## Searching crystals that contain titanium for a given Young's modulus

Here the aim is to find, among 9 crystals that contain titanium, one with a Young's modulus of 302.6 GPa, within 10.0 GPa. The calculations use PET-MAD-S 1.6 in UPET 0.3.1 and cover one candidate at a time.

The following table collects known values. It lists the mean nearest-neighbour distance of each candidate, as found in earlier calculations.

| candidate | structure | mean nearest-neighbour distance (Å) |
|---|---|---|
| TiTa2Nb3N6 | Cm | 2.16 |
| TiPtGe2 | Pmn2_1 | 2.57 |
| HfTiW2Mo2 | Imm2 | 2.79 |
| TiO2 | rutile | 1.95 |
| TiMoSi2 | Pmmm | 2.57 |
| TiTa2NbN4 | R3m | 2.15 |
| Ti2Pt2SiGe | R3m | 2.54 |
| Ti2Nb2C3N | I4/mmm | 2.18 |
| Zr2TiNbN4 | P-6m2 | 2.21 |

Earlier work on crystals that contain titanium gives a rule. A larger mean nearest-neighbour distance mostly means a lower Young's modulus. The search follows this rule.

The search begins with TiPtGe2, which gives 139.6 GPa. This is too low. So the next candidate should have a smaller mean nearest-neighbour distance. It is TiTa2Nb3N6, with a mean nearest-neighbour distance of 2.16 Å. It gives 311.2 GPa. This is the crystal that was looked for. The search ends here.